The biaxial strain in the (001) plane at which the density of FeP4 (C2/c) reaches 4.307 g/cm³, within 0.020 g/cm³, was sought by calculations at the PBEsol level with VASP 6.6.1. Calculations can be performed only at the following settings: -4.5, -3, -1.5 and 0 %.

The first run, at 0 %, gave 4.207 g/cm³.

A value that is too low has been obtained up to this point. Since stretching a crystal usually lowers its density, the setting -1.5 % is selected next, and the result is 4.316 g/cm³.

The tolerance is met, and the search is concluded with two runs in total.